We have 9 single layers. We want one with an effective hole mass of 0.392 mₑ, give or take 0.040 mₑ. Each candidate is calculated in turn with PBEsol in FLEUR MaX-R8.1. These calculations use structures that were relaxed with r2SCAN.

Previous calculations already give one property for each candidate. That property is the minimum direct gap. The table shows it.

```
candidate  minimum direct gap (eV)
ZrSeS                        0.814
In2TeSe                      1.121
ScGeBiS4                     1.328
AlN                          3.723
GaN                          2.575
BN                           4.647
CaI2                         4.360
Al2TeSe                      1.871
ScGeBiSe4                    1.143
```

We know something from earlier results. In single layers, the effective hole mass is mostly larger when the minimum direct gap is larger. The search uses this.

1. Starting with AlN, we obtain 1.463 mₑ.
2. Above the target, so we move to a smaller minimum direct gap. ZrSeS (0.814 eV) yields 0.207 mₑ.
3. The linear estimate from the last two results is a minimum direct gap of about 1.242 eV. Among the remaining candidates, ScGeBiS4 is nearest, with 1.328 eV. The result is 0.479 mₑ.
4. Drawing a straight line through the last two results gives about 1.164 eV for the minimum direct gap. Of those left, ScGeBiSe4 (1.143 eV) is nearest: 0.401 mₑ.

The target was 0.392 mₑ. This crystal meets it, so the search stops here.